We looked for a crystal among 9 crystals of space group P4/mmm that contain nickel whose minimum optical phonon frequency is 80.3 cm⁻¹, within 2.0 cm⁻¹, calculating one candidate at a time using PBEsol in the unnamed code.

The bulk modulus of each candidate is known from earlier calculations and listed below.

```
candidate  bulk modulus (GPa)
Ti5Ni3                    155
InNiAu2                   155
Al4Ni3Ru                  185
In4NiAg                    75
In4NiCu                    84
In2Ni                      93
In4NiAu                    85
Mn2NiPd                   165
Al4Ni5Cu                  178
```

Within crystals of space group P4/mmm that contain nickel, the bulk modulus and the minimum optical phonon frequency have mostly risen together in earlier results: a higher bulk modulus, a higher minimum optical phonon frequency. That helps decide where to look. The search begins with Al4Ni5Cu, which gives 96.9 cm⁻¹. The result lies above the target. We therefore moved to a lower bulk modulus and tried Ti5Ni3 (155 GPa), which gives 80.7 cm⁻¹. The search is finished: this is the crystal that was sought, found after two runs.